The volume per atom of TiPdSi2 (Pmn2_1) is to be brought to 13.99 Å³, within 0.03 Å³, by choosing the biaxial strain in the (001) plane. Each run is a PBE calculation in Quantum ESPRESSO 7.5. Restrict the search to -4.5, -3, -1.5 and 0 %, since these are the only settings at which runs can be carried out.

The first run, at −1.5 %, gives 14.36 Å³. So far the result is too high, and stretching a crystal usually gives it more volume. This points to −3 %, where we obtain 14.15 Å³. Linearly, the target would lie at about −4.1 %. The closest setting available is −4.5 %. It gives 13.99 Å³. That is close enough to the target, so we stop here.

All the runs mentioned so far are given in the table below, in the order of calculation.

```
strain (%)  volume per atom (Å³)
−1.5                       14.36
−3                         14.15
−4.5                       13.99
```